Calculations with PBE+D3(BJ) in GPAW are run on one candidate at a time to find which of 11 crystals of four elements has a density of 3.8 g/cm³, within 0.2 g/cm³.

Listed below is the mean atomic mass of each candidate, known beforehand.

| candidate | structure | mean atomic mass (u) |
|---|---|---|
| Zr2VTe3Se3 | P3m1 | 94.79 |
| Ti2AsPCl2 | Pm | 45.42 |
| Zn4P2IBr | P3m1 | 66.28 |
| ZnCd2SnO4 | Pmm2 | 59.11 |
| ScAuTeS | R3m | 100.40 |
| Mo4TeSeS6 | P3m1 | 65.23 |
| ZnSiCS | R3m | 34.38 |
| W3MoSe5S3 | P3m1 | 94.88 |
| TaWSe2S2 | Pm | 97.81 |
| GaInBAs3 | P6_3mc | 70.02 |
| NbMo3Se4S4 | Pm | 68.74 |

Among crystals of four elements, a higher mean atomic mass has mostly gone with a higher density in earlier results. The choice follows this.

1. A first calculation, for NbMo3Se4S4, gives 6.1 g/cm³.
2. Too high, so the search moves to a lower mean atomic mass and takes ZnSiCS, with 34.38 u. The result is 3.7 g/cm³.

The result is close enough to the target, and the search among crystals stops here.